Among 10 crystals that contain tellurium, find one with a band gap of 0.29 eV (tolerance 0.02 eV). Calculations: r2SCAN in VASP 6.6.1, one candidate per run. Each candidate's formation energy, from earlier calculations:

| candidate | formation energy (eV/atom) |
|---|---|
| Ga4GeSb2Te (Fmm2) | -0.2167 |
| Cd4TeS3 (R-3m) | -0.5949 |
| Cd6TeSeS4 (P3m1) | -0.7234 |
| YTlTe2 (I4/mcm) | -1.0459 |
| Sn2Pb2TeSe2S (P4/mmm) | -0.4588 |
| Zn6Te5O (P31m) | -0.6517 |
| Sc4GeSnTe8 (C222) | -0.9708 |
| CdPb2Te3 (P-3m1) | -0.4672 |
| Cd4TeSe2S (Pmmm) | -0.5750 |
| Sc5ZrVTe2 (Amm2) | -0.6252 |

For crystals that contain tellurium, previous calculations show formation energy and band gap mostly moving in opposite directions: a higher formation energy, a smaller band gap. The choice follows from that.

First up: Sc5ZrVTe2, giving 0.00 eV. Fell short. Next, Cd6TeSeS4, whose formation energy is lower at -0.7234 eV/atom, gives 0.30 eV. That is the one, so no further candidates need to be checked.